Here we have 10 crystals of space group I-4m2. We want one whose basal-plane lattice thermal conductivity at 300 K is 9.98 W/(m K), give or take 2.00 W/(m K). The runs use PET-OMat-S in UPET 0.3.1, one candidate at a time. For each candidate, earlier calculations provide the transverse speed of sound. The following table collects them.

<table>
<tr><th>candidate</th><th>transverse speed of sound (km/s)</th></tr>
<tr><td>Ga5In3Sb8</td><td>2.045</td></tr>
<tr><td>MgZn2Se3</td><td>2.283</td></tr>
<tr><td>AlGa2SbP2</td><td>3.021</td></tr>
<tr><td>Zn2HgTe3</td><td>1.722</td></tr>
<tr><td>Al2In3P5</td><td>3.116</td></tr>
<tr><td>GaB2SbAs2</td><td>3.378</td></tr>
<tr><td>AlGa2As2P</td><td>3.120</td></tr>
<tr><td>Al2InP2N</td><td>3.428</td></tr>
<tr><td>Zn3TeS2</td><td>2.395</td></tr>
<tr><td>Ga2InP3</td><td>3.087</td></tr>
</table>

Among crystals of space group I-4m2, a higher transverse speed of sound mostly goes with a higher basal-plane lattice thermal conductivity at 300 K. Earlier results show this. It guides our choice.

The first candidate is Ga2InP3. Its basal-plane lattice thermal conductivity at 300 K comes out as 49.66 W/(m K).

The value is above the target. Next comes Zn2HgTe3, whose transverse speed of sound is lower at 1.722 km/s. The result is 2.24 W/(m K).

Linear estimate puts the transverse speed of sound at about 1.945 km/s, so Ga5In3Sb8 (2.045 km/s) is next. It gives 8.73 W/(m K).

The result is close enough to 9.98 W/(m K), and the search stops here.